Exercise: the biaxial strain in the (001) plane that gives Ga2SbAs (P-4m2) a chosen strain normal to the plane

The strain normal to the plane of Ga2SbAs (P-4m2) is to reach -2.00 %, within 0.20 %, by a suitable choice of biaxial strain in the (001) plane. Calculations with r2SCAN in the unnamed plane-wave code find it. The search is restricted to -2.4, -1.2, +1.2 and +2.4 %, since no other settings can be run.

A first run at -1.2 % yields 1.01 %. With the value too high and given that a crystal that is stretched in a plane usually gets thinner across it, the search moves to +2.4 %. Result: -2.07 %. The result meets the target -2.00 % within the tolerance, so no further run is needed.